**Finding among crystals of space group P4/mbm a crystal with a given Debye temperature**

To find which of 13 crystals of space group P4/mbm reaches a Debye temperature of 271.6 K within 20.0 K, the candidates are calculated in turn with PET-OMat-S in UPET. For each candidate, the mean nearest-neighbour distance is already known from previous calculations and is listed below.

| candidate | mean nearest-neighbour distance (Å) |
|---|---|
| Ga3Ge2 | 2.7232 |
| Ti2CrB2 | 2.1254 |
| Y2AgGe2 | 2.7624 |
| Ti2PtSi2 | 2.4702 |
| Lu2Pd2Si | 2.7368 |
| Hf3Ga2 | 2.6965 |
| Lu2Pd2Sn | 2.8520 |
| Lu2AgGe2 | 2.7179 |
| Ta2NbB2 | 2.2392 |
| Sc2Ag2Sn | 2.8612 |
| Hf2TaSi2 | 2.5773 |
| CaY2Ge2 | 2.8676 |
| MnFeB | 2.1271 |

The choice of candidates is guided by earlier results for crystals of space group P4/mbm: there, a larger mean nearest-neighbour distance mostly comes with a lower Debye temperature.

For the first candidate, Ta2NbB2, the calculation gives 504.3 K.

The last result exceeds the target, so Hf2TaSi2 is calculated next, with a larger mean nearest-neighbour distance of 2.5773 Å. It gives 388.1 K.

Because the value is too high, the search turns to Lu2Pd2Si, which has a larger mean nearest-neighbour distance (2.7368 Å). The calculation gives 221.3 K.

From the last two points, a straight line predicts a mean nearest-neighbour distance of roughly 2.6887 Å. The nearest remaining crystal is Hf3Ga2, with 2.6965 Å. It yields 294.9 K.

The result is above the target. The search therefore moves to a crystal with a larger mean nearest-neighbour distance, Ga3Ge2 (2.7232 Å), which gives 210.1 K.

The last result falls short of the target, so Lu2AgGe2 is calculated next, with a smaller mean nearest-neighbour distance of 2.7179 Å. It gives 283.3 K.

With this result inside the tolerance, the crystal is identified, and the workflow stops after six runs.